## A target minimum direct gap among crystals that contain germanium

A minimum direct gap of 3.0 eV, within 0.1 eV, is sought among 12 crystals that contain germanium. Candidates are calculated one after another with r2SCAN in VASP. The geometries come from an earlier relaxation with PBEsol. The table below gives the known mean atomic mass of every candidate.

| candidate | structure | mean atomic mass (u) |
|---|---|---|
| Hf2GeN4 | P2_1/m | 69.4 |
| CsGeI2F | Pm | 95.7 |
| Si4GeSnN8 | Pm | 29.7 |
| ZrHf2GeO8 | Pm | 54.1 |
| TiSiGeN4 | Pm | 29.2 |
| Si2GeN4 | Cc | 26.4 |
| Ge7Se4S3 | R3m | 65.7 |
| MgGeO3 | R32 | 29.0 |
| NbGe2SbO6 | Amm2 | 45.6 |
| SiGe3Sn2N8 | Cm | 42.5 |
| Si7Ge5 | Pmm2 | 46.6 |
| Si3GeO8 | Cmmm | 23.7 |

In crystals that contain germanium, the mean atomic mass and the minimum direct gap mostly move in opposite directions, as earlier results show. Those with a higher mean atomic mass thus tend to have a smaller minimum direct gap. This guided the search.

1. First, Si7Ge5 is tried. It gives a minimum direct gap of 0.7 eV.
2. This lies below the target. A lower mean atomic mass is needed. Si3GeO8 has 23.7 u and gives 4.7 eV.
3. A straight line through the last two results puts the target at a mean atomic mass of about 33.4 u. Of the remaining candidates, Si4GeSnN8 comes nearest, with 29.7 u. It gives 3.4 eV.
4. This exceeds the target. SiGe3Sn2N8 is chosen next, since its mean atomic mass of 42.5 u is higher. The result is 1.6 eV.

Of the values computed in four runs, the one for Si4GeSnN8 (3.4 eV) came closest. By those results and the search rule, the wanted crystal should have a mean atomic mass between 29.7 u and 42.5 u. No untried candidate falls there, so the search ends without a result.